## Share of Zn replaced by Cd as a control on the band gap of Mg3ZnO4 (R-3m)

For Mg3ZnO4 (R-3m), the question is which share of Zn replaced by Cd yields a band gap of 3.314 eV within 0.060 eV. Calculations with LAK, carried out in VASP 6.6.1, provide the answer. The crystal structures entering these calculations had been relaxed with PBE in a prior step. No settings other than 0, 33.3, 66.7 and 100 % were considered in the runs.

Starting at 100 %, the result is 2.930 eV.

With the extreme setting already giving too low a value, the search can only proceed in one direction. The next run therefore uses 66.7 %, and the value it gives is 3.301 eV.

That result is close enough to the target, so no further runs are needed. In total the search took two runs.